Our target is a mean nearest-neighbour distance of 2.7862 Å for AuSn (NiAs type), within 0.0010 Å, and the setting to vary is the thickness of a film with (10-10) faces. Each run is an r2SCAN calculation in the unnamed code. Any answer has to come from a short list, since runs are available at 7.5, 11.3, 15 and 18.8 Å and nowhere in between.

A first calculation at 11.3 Å comes out at 2.8103 Å.

So far the value is too high, and with a single run there is no telling which direction helps. At 7.5 Å, the second run gives 2.7859 Å.

This falls within the tolerance of the target, and the search ends after two runs.